# Finding a crystal with a chosen maximum zone-centre phonon frequency without LO shift among crystals of three elements

The aim is to find, among 10 crystals of three elements, one whose maximum zone-centre phonon frequency without LO shift comes to 408 cm⁻¹, within 30 cm⁻¹. I ran PBE+D3(BJ) in VASP for one candidate at a time.

The table below gives the known mean atomic mass of every candidate.

| candidate | mean atomic mass (u) |
|---|---|
| MgCdCl4 (P2/m) | 46 |
| AlB3As4 (Imm2) | 45 |
| TaPF8 (Cmmm) | 36 |
| AlInS3 (Cm) | 48 |
| CaZnCl4 (P2/m) | 41 |
| RbHO (P2_1/m) | 34 |
| Hf3SeS5 (R3) | 86 |
| ScAgI4 (P2/m) | 110 |
| Ga4Te3S (P3m1) | 87 |
| Cd2AsCl (R3m) | 84 |

For crystals of three elements, the earlier data suggest a pattern: the mean atomic mass and the maximum zone-centre phonon frequency without LO shift mostly move in opposite directions. So when I needed a lower maximum zone-centre phonon frequency without LO shift, I looked at candidates with a higher mean atomic mass.

1. The search began with Ga4Te3S, which gave a maximum zone-centre phonon frequency without LO shift of 290 cm⁻¹.
2. The value lies below the target, so I went on to Hf3SeS5, whose mean atomic mass is lower (86 u). It gave 324 cm⁻¹.
3. Too low. I picked Cd2AsCl next, with a lower mean atomic mass of 84 u, and obtained 196 cm⁻¹.
4. The result for Cd2AsCl moved away from the target, against the rule of thumb, so the mean atomic mass is not all that counts here. I carried on with the search regardless. Since the result was too low, the next candidate needed a lower mean atomic mass. I chose AlInS3, with 48 u, and got 426 cm⁻¹.

The value is close enough to 408 cm⁻¹, so this crystal is the one I wanted, found after four runs.